### Finding the biaxial strain in the (010) plane that gives VAs (Pnma) a wanted mean nearest-neighbour distance

At which biaxial strain in the (010) plane does the mean nearest-neighbour distance of VAs (Pnma) reach 2.438 Å, within 0.002 Å? To answer this, calculations with MACE-MPA-0 in MACE are run at several settings. Runs can be made at 0, +1, +2 and +3 %, but not at values in between or beyond these.

At +1 %, the initial run gives a value of 2.447 Å. The result up to this point is too high. It is known that stretching a crystal usually moves its atoms apart, so the setting has to be shifted accordingly, and with 0 % the calculation gives 2.437 Å. This meets the target of 2.438 Å within the tolerance, and so the search is finished. An interpolation between the runs places the setting for exactly 2.438 Å at about +0.10 %.